The formation energy of crystals that contain copper: locating a match

We search among 9 crystals that contain copper for one with a formation energy of -0.515 eV/atom within 0.020 eV/atom, computing one candidate after the other with MACE-MPA-0 in MACE.

The table below lists the mean nearest-neighbour distance for each candidate, taken from earlier calculations.

| candidate | structure | mean nearest-neighbour distance (Å) |
|---|---|---|
| GaCuHg2Se3S | Cm | 2.4554 |
| Al2CuAg | Pmm2 | 2.6812 |
| CdCu2SiTe3Se | Cm | 2.5142 |
| Cu3Ag3Sn2 | Pmm2 | 2.7829 |
| Cu2AgPt | I-4m2 | 2.6977 |
| Cu2AuSn | P4/mmm | 2.7968 |
| Mn2AlCu | Pmmm | 2.6128 |
| CuO | rock salt | 2.1134 |
| CoCuPt2 | Pmmm | 2.6591 |

We let earlier results guide the choice: for crystals that contain copper, the formation energy is mostly higher where the mean nearest-neighbour distance is larger.

The search begins with Cu3Ag3Sn2 and obtains 0.062 eV/atom. The result exceeds the target. Next comes CuO, whose mean nearest-neighbour distance is smaller at 2.1134 Å, and it yields -0.551 eV/atom. Too low, so we turn to a larger mean nearest-neighbour distance and pick GaCuHg2Se3S (2.4554 Å). The result is -0.342 eV/atom. The search uses three runs in total. Its results and its guiding rule narrow the mean nearest-neighbour distance down to the range between 2.1134 Å and 2.4554 Å. The list of untried candidates contains nothing in that range, so we end the search with CuO as the closest case, at -0.551 eV/atom.